# Films with (010) faces screened by ionisation energy

One candidate at a time, PBEsol calculations in GPAW give the ionisation energy of 14 films with (010) faces until one reaches 5.35 eV, within 0.04 eV. Before these calculations, all structures had been relaxed with r2SCAN.

Below, the band gap of each candidate, taken from earlier calculations.

<table>
<tr><th>candidate</th><th>crystal structure</th><th>film</th><th>band gap (eV)</th></tr>
<tr><td>Ga2In2SbAs3(010)</td><td>Cm</td><td>8.4 Å</td><td>0.992</td></tr>
<tr><td>HgP4(010)</td><td>P2_1/c</td><td>13.0 Å</td><td>0.459</td></tr>
<tr><td>BeCd4Te3Se2(010)</td><td>Cm</td><td>8.6 Å</td><td>1.615</td></tr>
<tr><td>AlGa3As3P(010)</td><td>Cm</td><td>7.9 Å</td><td>1.109</td></tr>
<tr><td>Ga4Sb3As(010)</td><td>Cm</td><td>10.6 Å</td><td>0.527</td></tr>
<tr><td>Si2GeN4(010)</td><td>P2_1/m</td><td>7.4 Å</td><td>0.967</td></tr>
<tr><td>Al2InBi2As(010)</td><td>Cm</td><td>8.9 Å</td><td>0.752</td></tr>
<tr><td>ZnWO4(010)</td><td>P2/c</td><td>11.4 Å</td><td>2.837</td></tr>
<tr><td>Ta2O5(010)</td><td>Cmmm</td><td>6.5 Å</td><td>1.653</td></tr>
<tr><td>AlGaInP3(010)</td><td>Cm</td><td>5.9 Å</td><td>0.599</td></tr>
<tr><td>PbSnS2(010)</td><td>Amm2</td><td>8.2 Å</td><td>1.053</td></tr>
<tr><td>SiGe(010)</td><td>Ama2</td><td>11.1 Å, H-capped</td><td>1.007</td></tr>
<tr><td>MgCdHgTe3(010)</td><td>Imm2</td><td>9.2 Å</td><td>1.317</td></tr>
<tr><td>GaIn3P4(010)</td><td>Cm</td><td>8.1 Å</td><td>1.625</td></tr>
</table>

In earlier results on films with (010) faces, band gaps and ionisation energies mostly rise together: a larger band gap, a higher ionisation energy. That guides the choice.

Starting with Ga2In2SbAs3(010) gives 4.79 eV. The last result is below the target, so the search moves to a larger band gap. BeCd4Te3Se2(010), with 1.615 eV, gives 5.55 eV. Linear estimate from the last two results: a band gap near 1.451 eV. Of the remaining candidates, MgCdHgTe3(010), at 1.317 eV, comes nearest. Result: 5.31 eV. The search ends here, after three runs. This crystal is the one sought.